# Screening crystals of four elements for a chosen band gap

The task is to find, among 14 crystals of four elements, a crystal with a band gap of 2.57 eV, give or take 0.20 eV. We compute the candidates one by one with RPBE in Quantum ESPRESSO 7.5. The relaxed structures come from PBE. The table lists the known mean atomic mass of every candidate.

| candidate | mean atomic mass (u) |
|---|---|
| Zr2VIr3Si3 (Amm2) | 99.37 |
| Li2TaNbO6 (C2) | 38.37 |
| Ba2Zn3PbO6 (C2) | 64.50 |
| YScIn2N4 (C2) | 52.44 |
| Ti2WMoSi4 (Pm) | 60.98 |
| LaLuY2O6 (P3m1) | 58.77 |
| LaAl2BiO6 (I-42m) | 49.78 |
| Sc2ZrS2N2 (P-6m2) | 39.04 |
| Lu2GaInO6 (P-6m2) | 63.05 |
| Zn2Cd2SeS3 (Amm2) | 66.34 |
| TiNbPb2O6 (P4/mmm) | 65.12 |
| NiPt3Si3Ge (Pm) | 100.10 |
| ZnCd3SeS3 (Amm2) | 72.22 |
| Ba2NbBiO6 (P4/mmm) | 67.25 |

Among crystals of four elements, mean atomic mass and band gap mostly move in opposite directions: a higher mean atomic mass tends to mean a smaller band gap. This guides our choice.

First candidate: Li2TaNbO6, with 3.88 eV. Above target. YScIn2N4 has a higher mean atomic mass, 52.44 u, and gives 0.87 eV. From the last two results, a straight line gives about 44.49 u for the mean atomic mass. We take LaAl2BiO6 (49.78 u) and get 2.63 eV. This crystal fits, and the search is done after three runs.